Goal: a volume per atom of 12.035 Å³ (tolerance 0.010 Å³) for MgCoO2 (Pmc2_1), by adjusting the biaxial strain in the (001) plane. Method: PET-OMat-S in UPET. The available settings are limited to -2.25, -1.5, -0.75 and 0 %, and I have no runs at any other value.

At 0 %, the first result was 12.268 Å³. The last value was too high. Because stretching a crystal usually gives it more volume, I chose -1.5 % for the next run, and it gave 12.118 Å³.

The linear estimate from the two latest runs is -2.33 %. Taking the nearest setting, -2.25 %, I obtained 12.034 Å³. The result lies within the tolerance of the target, so no further runs are needed.